Looking through crystals of three elements to match a required minimum direct gap

I wanted to find out which of 11 crystals of three elements had a minimum direct gap of 2.182 eV, within 0.080 eV. The candidates were calculated one at a time with r2SCAN in VASP 6.6.1. Before these calculations, all structures had been relaxed with PBEsol. The mean atomic mass of each candidate was already known and is listed in the following table.

```
candidate  structure  mean atomic mass (u)
MgZnO2        Pmn2_1                 30.42
GaIn2N3         Imm2                 56.90
Cd2SO         P4/mmm                 68.22
Al2GaAs3        P3m1                 58.08
WSiO5             Pm                 41.70
AlIn2N3           Cm                 49.77
HfTiO4          Pmma                 48.39
Al3GaSe6         R-3                 62.45
Ga3As2P       P6_3mc                 65.00
Zn3CdS4         P3m1                 54.60
ZnCd3S4         Cmmm                 66.36
```

Earlier results showed a trend for crystals of three elements: those with a higher mean atomic mass mostly had a smaller minimum direct gap. This guided which candidate was tried.

1. The first calculation was for ZnCd3S4, and the result was 0.754 eV.
2. Because the result was too low, the search turned to a lower mean atomic mass. HfTiO4, with a mean atomic mass of 48.39 u, gave 2.624 eV.
3. A linear estimate from the last two results placed the target at a mean atomic mass of about 52.64 u. The nearest candidate left was Zn3CdS4 (54.60 u), which gave 2.171 eV.

The result was within the tolerance, so this crystal was the one looked for.